Which pressure brings the lattice parameter c of ZnPbTe2 (P-6m2) to 18.59 Å, within 0.09 Å? Calculations with PET-MAD-S 1.6+D3(BJ), carried out in UPET, settle this. The available runs are limited to 0, 0.5, 1 and 1.5 GPa.

At 1 GPa, the calculation yields 18.02 Å.

The value so far is too low. It is known that pressure usually shortens the lattice parameters. The next setting is therefore 0.5 GPa, on the side this points to. It gives 18.33 Å.

The last two runs define a straight line. It meets the target at roughly 0.08 GPa, so the next run is at 0 GPa. The value is 18.76 Å.

Between the neighbouring settings 0 GPa and 0.5 GPa, the result passes the target of 18.59 Å. Neither setting comes within the tolerance. The closest value belongs to 0 GPa and is 18.76 Å. An estimate by straight-line interpolation gives about 0.20 GPa for the target.